Target: a formation energy of -0.6735 eV/atom, within 0.0500 eV/atom. The candidates are 15 crystals that contain aluminium. We run LDA calculations in SIESTA 5.4.2, one crystal after another.

Earlier calculations cover the volume per atom of each candidate. The values are collected in this table.

| candidate | volume per atom (Å³) |
|---|---|
| HfAlCoCu (Pmm2) | 13.6 |
| Al2SbAs (P-4m2) | 25.6 |
| TiAl3 (I4/mmm) | 15.1 |
| Sr2NbAlO6 (Fm-3m) | 11.5 |
| Al2CoRu (Heusler) | 12.0 |
| AlGaInP3 (Imm2) | 21.6 |
| AlIn4Sb3As2 (R3m) | 30.4 |
| Al2CoRu (P4/mmm) | 12.0 |
| AlBP2 (P-4m2) | 15.6 |
| Ti3Al4Ni2 (C222) | 14.2 |
| ScAlInN3 (P3m1) | 10.5 |
| Al4Ga4Sb5As3 (P3m1) | 26.2 |
| AlCoCuIr (P3m1) | 12.2 |
| AlBP2 (C2/m) | 14.3 |
| Al3NiPtRu (P4mm) | 12.8 |

The choice is guided by earlier results for crystals that contain aluminium. They show that a larger volume per atom mostly comes with a higher formation energy.

The first candidate is Sr2NbAlO6. Its formation energy comes out as -3.5270 eV/atom. Too low. We move to a larger volume per atom and try AlIn4Sb3As2 (30.4 Å³). The result is -0.1446 eV/atom. A straight line through the last two points hits the target near a volume per atom of 27.4 Å³. The best remaining match is Al4Ga4Sb5As3, at 26.2 Å³. Its result is -0.2059 eV/atom. This is too high. So we pick a crystal with a smaller volume per atom: AlGaInP3, at 21.6 Å³. It gives -0.3864 eV/atom. A straight line through the last two results puts the target at a volume per atom of about 14.3 Å³. Of the remaining candidates, AlBP2 (C2/m) comes nearest (14.3 Å³). It gives -0.0599 eV/atom. The result for AlBP2 (C2/m) moved away from the target, against the rule of thumb. So the volume per atom is not all that matters. Since the value is too high, we look for a smaller volume per atom. Al2CoRu (Heusler) has 12.0 Å³. It gives -0.6876 eV/atom. This crystal meets the target of -0.6735 eV/atom within the tolerance. We stop here, after six runs.